A crystal of specified maximum zone-centre phonon frequency without LO shift from crystals of space group R3m

Target: a maximum zone-centre phonon frequency without LO shift of 313 cm⁻¹ within 10 cm⁻¹, among 11 crystals of space group R3m. Each candidate is calculated in turn with PBEsol in the unnamed plane-wave code.

Earlier calculations give the following values of bulk modulus for the candidates:

| candidate | bulk modulus (GPa) |
|---|---|
| ZrAlCN | 224.8 |
| Zn4CdSe2S3 | 68.5 |
| Ga5AsP4 | 81.6 |
| MnInAsSe | 53.5 |
| NbVCS | 204.7 |
| Ti2GaN | 169.8 |
| In5As3P2 | 59.6 |
| GaAlSb2 | 52.7 |
| Al3B2AsP4 | 97.7 |
| TaGeC2 | 181.4 |
| Sc3GaInN5 | 207.8 |

Earlier results for crystals of space group R3m show that a higher bulk modulus mostly goes with a higher maximum zone-centre phonon frequency without LO shift. This guides the choice among the candidates.

The search starts with TaGeC2, whose maximum zone-centre phonon frequency without LO shift comes out as 630 cm⁻¹.

Too high, hence a lower bulk modulus. In5As3P2, at 59.6 GPa, gives 317 cm⁻¹.

With the result inside the tolerance of the target, this crystal is the one sought. The search took two runs.